Finding the biaxial strain in the (0001) plane that gives SiGe (P3m1) a chosen volume per atom

For SiGe (P3m1), the goal is a volume per atom of 22.391 Å³, with a tolerance of 0.080 Å³. The setting to vary is the biaxial strain in the (0001) plane, and each run is an r2SCAN calculation in the unnamed plane-wave code. The available runs cover 0, +1.5, +3 and +4.5 % and nothing in between.

The first run, at +4.5 %, gives 22.980 Å³. The value so far is too high. Since stretching a crystal usually gives it more volume, the next setting to try is +1.5 %, which gives 21.849 Å³. Treating the change between the last two runs as linear, we expect the target near +2.9 %. The run at +3 %, the nearest available, gives 22.410 Å³. This result falls inside the tolerance, and the search stops here.

Listed below, in order of execution, are the runs that the text has just walked through.

```
strain (%)  volume per atom (Å³)
4.5                       22.980
1.5                       21.849
3                         22.410
```